Search among films that contain aluminium for a given electron affinity

The aim is to find which of 14 films that contain aluminium has an electron affinity of 2.009 eV, within 0.080 eV. The electron affinity is calculated for one candidate at a time with HSE06@PBE in GPAW 26.7.0. The calculations use geometries relaxed earlier with PBEsol.

The following values of the band gap come from earlier calculations on the candidates.

| candidate | crystal structure | film | band gap (eV) |
|---|---|---|---|
| YAlO3(11-20) | R-3c | 5.3 Å | 5.7 |
| Al3SbAsP(010) | Cm | 8.2 Å | 1.7 |
| Al2InP3(100) | I-4m2 | 4.0 Å | 2.6 |
| AlGa2N3(11-20) | P3m1 | 9.5 Å | 3.2 |
| Al2SiO5(001) | Cmcm | 4.5 Å | 4.5 |
| AlGaSe3(010) | Cm | 7.6 Å | 1.8 |
| Al2B3P5(010) | Cm | 3.4 Å | 2.3 |
| Al2SbP(11-20) | P3m1 | 4.1 Å | 2.3 |
| AlGa2In2P5(010) | Cm | 4.0 Å | 2.6 |
| Al3SbAs2(100) | Imm2 | 4.1 Å | 2.5 |
| AlGa5P6(010) | Cm | 5.8 Å | 1.0 |
| AlGa5N6(10-10) | P31m | 14.3 Å | 3.4 |
| AlGa4As5(100) | Imm2 | 8.1 Å | 1.6 |
| AlIn2P3(11-20) | P3m1 | 8.1 Å | 2.1 |

The candidates are films that contain aluminium. For such films that contain aluminium, earlier results link a larger band gap with a smaller electron affinity in most cases. The choice relies on this link. The search starts with Al3SbAs2(100), which gives 3.385 eV. Above target. Next is Al2SiO5(001), chosen for its larger band gap (4.5 eV), with the result 2.055 eV. With this result the target of 2.009 eV is met, and the search stops after two runs.